We wanted to find the biaxial strain in the (100) plane at which TaNbN2 (Ama2) had a volume per atom of 11.02 Å³, give or take 0.02 Å³. For that we ran MACE-MPA-0 in MACE. Only the settings -1.6, -0.8, 0, +0.8 and +1.6 % are admissible for the calculations.

To begin with we ran at 0 %, and the result was 10.91 Å³. Since stretching a crystal usually gives it more volume, and our value was too low, we went to +1.6 % next. It came out at 11.16 Å³. From the last two runs, a linear estimate gave about +0.70 %. We could not run exactly there, so we took +0.8 % and got 11.03 Å³. This was close enough to 11.02 Å³, so no further runs were needed.